## Searching crystals of space group P4/mmm for the desired density

This section follows a search through 13 crystals of space group P4/mmm for a density of 8.064 g/cm³, with a tolerance of 0.400 g/cm³, where each candidate was calculated in turn with optB86b-vdW in VASP.

The following table gives the known mean atomic mass of each candidate.

| candidate | mean atomic mass (u) |
|---|---|
| Co2NiSn | 73.8 |
| TaVC2 | 64.0 |
| TaNbMo6 | 106.2 |
| TiCdTeO2 | 64.0 |
| ScBi2S4I | 89.8 |
| TiCrN2 | 32.0 |
| TiWN2 | 64.9 |
| Fe2PdPt | 103.3 |
| TiMoN2 | 43.0 |
| NiW | 121.3 |
| Al2RhRu | 64.5 |
| HfGa5Co | 83.7 |
| AgPt | 151.5 |

For crystals of space group P4/mmm, previous results indicate that the density is mostly higher when the mean atomic mass is higher, and the search made use of this.

The search begins with TiCdTeO2, which gives a density of 6.041 g/cm³.

The value is too low, which points to a crystal with a higher mean atomic mass, and HfGa5Co, whose mean atomic mass is 83.7 u, yields 8.811 g/cm³.

Drawing a straight line through the last two points gives a mean atomic mass of roughly 78.4 u for the target, and the nearest remaining candidate, Co2NiSn (73.8 u), yields 9.679 g/cm³.

That Co2NiSn moves the result away from the target shows that the mean atomic mass is not the only factor at work, and the search carries on. Since the result lies above the target, the next candidate has a lower mean atomic mass. It is Al2RhRu, at 64.5 u, and it gives 8.035 g/cm³.

This is the crystal the search was looking for, so no further candidates were examined.